Which of the sheets that contain selenium has the wanted electron affinity

Which of 8 sheets that contain selenium has an electron affinity of 3.496 eV, within 0.050 eV? We calculate the electron affinity for one candidate at a time with optB88-vdW in SIESTA.

We already know the band gaps from earlier calculations. They are:

```
candidate          form  band gap (eV)
HfSe2      single layer            0.7
ZrSe2      single layer            0.6
PbSe           2 layers            1.2
HfSn2Se6   single layer            0.2
GaSe       single layer            1.7
SnSe2      single layer            0.7
ZrHfSe2S2  single layer            0.8
Zr2HfSe6   single layer            0.7
```

Among sheets that contain selenium, those with a larger band gap mostly have a smaller electron affinity, according to earlier results. The search follows this.

SnSe2 is tried first. Its electron affinity is 5.543 eV. We need to come down, so we choose PbSe, whose band gap is larger, at 1.2 eV. This gives 3.492 eV. This crystal fits. No further candidate is needed.